Runs with PBEsol in Quantum ESPRESSO 7.5 determine the pressure at which Zn4TeSe2S (Pmm2) has a mean nearest-neighbour distance of 2.3975 Å, within 0.0020 Å. Runs are possible at 0, 1, 2 and 4 GPa only.

The search begins at 4 GPa, which yields 2.3609 Å. The value so far is too low. Since pressure usually brings the atoms closer together, the search moves to 2 GPa, which gives 2.3811 Å.

A straight line through the last two runs reaches the target at about 0.4 GPa. The nearest available setting is 0 GPa, and it gives 2.4040 Å. A linear estimate from the last two runs puts the target near 0.6 GPa. The run at 1 GPa, the closest setting available, gives 2.3921 Å. The search ends without a match. The results for 0 GPa and 1 GPa, two adjacent settings, enclose 2.3975 Å but both miss the tolerance. Of the two, 1 GPa comes closest with 2.3921 Å. Interpolating linearly between them gives an estimate of about 0.5 GPa.